I search 12 crystals of four elements for an effective hole mass of 1.120 mₑ, within 0.040 mₑ, calculating each candidate in turn with PBEsol in Quantum ESPRESSO.

I list below the known band gap of the candidates, as obtained in earlier calculations.

| candidate | structure | band gap (eV) |
|---|---|---|
| Li2VSbO6 | R-3 | 1.713 |
| CaZrAl2O6 | P4/mmm | 1.768 |
| BaCaZr2O6 | I-42m | 3.726 |
| Cd4P6ICl | C2 | 1.074 |
| Al4Ga2As3P3 | Pm | 1.173 |
| Ga3InAs2P2 | Pmm2 | 0.566 |
| SiGeP2O | Cc | 1.035 |
| MgZnCd2Se4 | Amm2 | 0.954 |
| Mg3ZnSi4P8 | P1 | 1.532 |
| GeSnSeS | Pmc2_1 | 0.589 |
| Li5AgSO2 | P4/mmm | 2.472 |
| Sc2Ga3BiN6 | P3m1 | 0.593 |

Among crystals of four elements, a larger band gap has mostly gone with a larger effective hole mass in earlier results, and this guides my choice.

I start with Al4Ga2As3P3, which gives 0.232 mₑ. Too low, so I move to a larger band gap and pick Li5AgSO2 (2.472 eV). The result is 1.127 mₑ. This is the crystal I was looking for, so the search ends here.